This search looks for a maximum zone-centre phonon frequency without LO shift of 251.2 cm⁻¹, within 6.0 cm⁻¹, among 12 crystals of space group P-3m1. Each candidate is calculated in turn, using PBEsol in VASP. The table lists the bulk modulus of each candidate from earlier calculations.

| candidate | bulk modulus (GPa) |
|---|---|
| HfMoN2 | 315 |
| Al3Cu2 | 112 |
| CaMg2Sb2 | 43 |
| InCu2Au | 116 |
| Ge3Se2S | 68 |
| Pb3Se2S | 56 |
| Sn3Se2S | 58 |
| Ti2NbAl3 | 123 |
| Ag2PbS2 | 71 |
| BaCd2P2 | 58 |
| Al2Ni | 121 |
| Cs2NaF3 | 29 |

For crystals of space group P-3m1, earlier results link the two properties. Those with a higher bulk modulus mostly have a higher maximum zone-centre phonon frequency without LO shift. The next candidate is chosen on this basis.

The first candidate is Ge3Se2S. Its maximum zone-centre phonon frequency without LO shift comes out as 227.3 cm⁻¹. The result is below the target. Next is Ag2PbS2, whose bulk modulus is higher, at 71 GPa. It gives 249.3 cm⁻¹. This is the one that was looked for. The search stops after two runs.